Calculations with PBE+D3 in CP2K 2026.2 were used to find at which biaxial strain in the (0001) plane the volume per atom of Te (P3_121) came to 34.106 Å³, within 0.050 Å³. Calculations could be carried out only at 0, +0.8, +1.6 and +2.4 %.

The run at 0 % came first and gave 33.383 Å³. The value so far was too low. Since stretching a crystal usually gives it more volume, the next run used +0.8 %, which gave 33.733 Å³.

From the last two runs, a linear estimate placed the target at roughly +1.65 %. The nearest setting available was +1.6 %, which gave 34.074 Å³. The result lay within the tolerance around the target of 34.106 Å³, so no further run was made.